I wanted to find the biaxial strain in the (0001) plane at which ScZnInO4 (R3m) has a density of 5.41 g/cm³, give or take 0.01 g/cm³, and used PBEsol in VASP to get there. My runs are limited to 0, +0.5, +1 and +1.5 %, with nothing in between.

At 0 % the first calculation gives 5.44 g/cm³.

So far the value is too high. We know that stretching a crystal usually lowers its density, so the next setting I tried was +0.5 %. It gave 5.41 g/cm³. That is within the tolerance, so I stopped there.